# A target band gap among crystals of space group C2/m that contain oxygen

Among 13 crystals of space group C2/m that contain oxygen, the aim is to find one with a band gap of 2.7 eV, within 0.1 eV. The band gap is calculated with AM05 in SIESTA 5.4.2, one candidate at a time.

The starting point is the mean nearest-neighbour distance of each candidate, taken from earlier calculations. The table lists them.

```
candidate   mean nearest-neighbour distance (Å)
AgBiO2                                   2.0975
YTaO4                                    1.9683
Hf5As5O2                                 2.3830
MgBi2O6                                  2.0626
TiO2                                     1.8533
ScTaO4                                   1.9339
AgSbO2                                   2.0853
Hf5P5O2                                  2.3314
Li3Ni2SbO6                               2.0701
Sc2Si2O7                                 1.7197
AgAsO2                                   1.9370
NbCuO3                                   1.8730
Hf2In2O7                                 1.9902
```

Earlier work on crystals of space group C2/m that contain oxygen links the mean nearest-neighbour distance to the band gap inversely. Where the mean nearest-neighbour distance is larger, the band gap mostly falls. This guides the selection.

1. First, ScTaO4 is examined. Its band gap is 3.5 eV.
2. Too high a value calls for a larger mean nearest-neighbour distance. The candidate MgBi2O6, with 2.0626 Å, is calculated next and gives 0.0 eV.
3. A straight line through the last two results puts the target at a mean nearest-neighbour distance of about 1.9633 Å. Of the remaining candidates, YTaO4 comes nearest, with 1.9683 Å. It gives 3.7 eV.
4. A linear estimate based on the two most recent results suggests a mean nearest-neighbour distance of about 1.9938 Å. The nearest remaining crystal is Hf2In2O7, whose mean nearest-neighbour distance is 1.9902 Å. It gives 2.6 eV.

With this result the sought crystal is found. The search is complete.